## Finding the biaxial strain in the (100) plane that gives Sr2HfTiO6 (Pmm2) the wanted in-plane stress

We want to find the biaxial strain in the (100) plane that brings the in-plane stress of Sr2HfTiO6 (Pmm2) to 3.8 GPa, within 1.0 GPa. The in-plane stress is calculated with PBEsol, using VASP. The available settings are limited to -3, -1.5, +1.5 and +3 %, and no runs are possible between or beyond them.

Starting at -3 %, the calculation gives -12.7 GPa.

With the result too low, the choice of the next setting follows from the fact that more stretching needs more tensile stress. Running -1.5 % gives -5.6 GPa.

A linear estimate from the last two runs puts the target at about +0.5 %. We run the nearest available setting, +1.5 %, and get 4.1 GPa.

With this result inside the tolerance, the search for 3.8 GPa is complete after three runs.

All of the runs described above appear in the table below, listed in order of execution.

| strain (%) | in-plane stress (GPa) |
|---|---|
| -3 | -12.7 |
| -1.5 | -5.6 |
| 1.5 | 4.1 |